Finding the pressure that gives Cs2TiCu2Se4 (P4_2/mcm) the wanted lattice parameter c

At which pressure does the lattice parameter c of Cs2TiCu2Se4 (P4_2/mcm) reach 13.7984 Å, within 0.0100 Å? To answer this, we ran PBEsol calculations in SIESTA. The available runs cover 0, 0.5, 1, 1.5 and 2 GPa, and nothing in between or beyond.

A first calculation at 0.5 GPa comes out at 13.8747 Å. The value so far is too high. Since pressure usually shortens the lattice parameters, the next setting to try is 1.5 GPa, which gives 13.7321 Å.

From the last two runs, a linear estimate gives roughly 1.04 GPa. The next run is at 1 GPa, the nearest available, and gives 13.7973 Å. That counts as a match for the target, and the search ends here after three runs.